The aim was a mean nearest-neighbour distance of 2.1194 Å for Li2SnN2 (P-3m1), within 0.0008 Å, by varying the shear strain between [0001] and [1-100]. Calculations used MACE-MPA-0 in MACE. Only 0, +1.12, +2.25 and +3.38 % are available as settings for the runs.

A first calculation at 0 % yields 2.1245 Å.

The first run, at one end of the range of settings, gave a value above the target. All remaining settings lay on one side of it. We therefore ran +1.12 % next, which gave 2.1191 Å. The result is close enough to 2.1194 Å, so no further runs were needed.